I ran PET-OMAD-S in UPET to find the share of N replaced by P at which BN (wurtzite) reaches a bulk modulus of 333.95 GPa. The tolerance was 20.00 GPa. The runs are limited to 0, 25, 50, 75 and 100 %.

I started at 75 %. That gives 189.13 GPa.
That is too low. One run doesn't show which way to go, so I made a second one at 100 %. It gives 162.41 GPa.
Wrong direction. At 50 %, on the other side, the result is 222.36 GPa.
The last step helped, but not enough. 0 %, further along, gives 365.74 GPa.
The target is bracketed by 0 % and 50 %. A run at 25 %, between the two, gives 276.40 GPa.
The search ends without a match. The results for 0 % and 25 % bracket 333.95 GPa, and there is no setting between these two. Still, neither is close enough. I would report 0 %, which gives 365.74 GPa and is the closer of the two. A linear estimate puts the crossing at about 9 %.